The density of Al2AsP (P3m1) should come to 2.883 g/cm³, within 0.008 g/cm³. Runs with PET-MAD-S 1.6 in UPET 0.3.1 search for the biaxial strain in the (0001) plane that gives it. Settings are limited to 0, +1.2, +2.4 and +3.6 %.

The first run, at +1.2 %, gives 2.995 g/cm³. Stretching a crystal usually lowers its density. With the current value too high, the next setting is +3.6 %, which yields 2.883 g/cm³. The target, 2.883 g/cm³, is reached within tolerance, so the search ends here after two runs.